## Finding the strain along [0001] under uniaxial stress that gives CdAs2O6 (P-31m) a set lattice thermal conductivity at 300 K

Which strain along [0001] under uniaxial stress gives CdAs2O6 (P-31m) a lattice thermal conductivity at 300 K of 8.2 W/(m K), within 0.1 W/(m K)? Runs with PET-OMAD-S in UPET settle it. Runs can be done only at 0, +0.75, +1.5 and +2.25 %.

The first run, at 0 %, gives 9.6 W/(m K). The first run used an end setting of the range and its result was too high, so only settings on one side remain. The next is +1.5 %, which gives 8.7 W/(m K).

The linear estimate from the last two runs is about +2.33 %, so the next run is at +2.25 %, the closest available setting: 8.2 W/(m K). The result is close enough to 8.2 W/(m K), and the search ends here.